SiGe13 (R3m): in-plane stress controlled by biaxial strain in the (10-10) plane

We look for the biaxial strain in the (10-10) plane that brings the in-plane stress of SiGe13 (R3m) to 1.67 GPa, within 0.30 GPa, using SevenNet-l3i5 calculations in SevenNet. Only the settings -3, -1.5, +1.5 and +3 % are available for runs.

At +3 % the first run gives 2.91 GPa. The result so far is too high. As more stretching needs more tensile stress, the search moves to -1.5 %, which yields -1.72 GPa. By a straight line through the last two points, the target lies at about +1.8 %. +1.5 % is nearest and gives 1.55 GPa. This matches the target of 1.67 GPa within the tolerance, so the search ends after three runs.